Which of these 12 crystals with the Heusler structure that contain molybdenum has a formation energy of −0.210 eV/atom, within 0.020 eV/atom? The formation energy is calculated for one candidate at a time with PBE in the unnamed code.

We have the volume per atom for all candidates from earlier calculations. They are listed here.

```
candidate,volume per atom (Å³)
TiCr2Mo,13.7
Hf2TiMo,19.2
NbWMo2,16.3
NbNiMo2,15.2
TiCo2Mo,13.5
TiMn2Mo,13.2
TiRe2Mo,15.2
TiNbMo2,16.3
LiTa2Mo,16.4
NbAlMo2,16.1
Ta2GaMo,16.8
Ta2InMo,18.2
```

Among crystals with the Heusler structure that contain molybdenum, a larger volume per atom has mostly gone with a higher formation energy in earlier results. That guides the choice here.

1. We start with NbAlMo2 and get −0.036 eV/atom.
2. That is above the target. A crystal with a smaller volume per atom should help, so TiCr2Mo (13.7 Å³) is next, giving −0.008 eV/atom.
3. TiCr2Mo went the wrong way, which shows that the volume per atom alone does not settle it. Since the result is too high, we turn to TiMn2Mo, which has a smaller volume per atom (13.2 Å³). It gives −0.217 eV/atom.

This is the crystal we were looking for, so the search stops here.